Searching over pressure for a target maximum zone-centre phonon frequency without LO shift in SnBi2Sb2Te7 (P-3m1)

The task is to find the pressure at which SnBi2Sb2Te7 (P-3m1) has a maximum zone-centre phonon frequency without LO shift of 165 cm⁻¹. A result within 1 cm⁻¹ counts. We use PET-OMat-S+D3(BJ) in UPET 0.3.1. Our choice is limited to 0, 0.5, 1 and 1.5 GPa. Any other setting is outside what we can compute.

The first run is at 1 GPa. It gives 160 cm⁻¹. We are too low, and one point says nothing about the slope. Next we run at 0 GPa, and get 154 cm⁻¹. A linear estimate from the last two runs puts the target near 1.83 GPa. We take the closest setting we have, 1.5 GPa. The result is 165 cm⁻¹. That is within the tolerance, so the search ends.